## Band gap of InP (zinc blende) versus biaxial strain in the (001) plane: search for a target value

The band gap of InP (zinc blende) should reach 0.217 eV, within 0.006 eV. The biaxial strain in the (001) plane needed for this is found by PBEsol calculations in Quantum ESPRESSO 7.5. Structural relaxation preceded these calculations and was done with PBE. Results can be obtained for -1, -0.5, 0, +0.5 and +1 %, but not for intermediate or other settings.

The run at −1 % comes first and gives 0.346 eV. With the value of the first run too high at the extreme setting, the search can proceed in one direction only. It continues with −0.5 %, giving 0.338 eV. The change went the right way but fell short, so the next run is at +0.5 %, giving 0.273 eV. By linear estimate from the last two runs, the target lies at about +1.36 %. The run at +1 %, the nearest setting available, gives 0.217 eV. This satisfies the target within tolerance, and the search ends.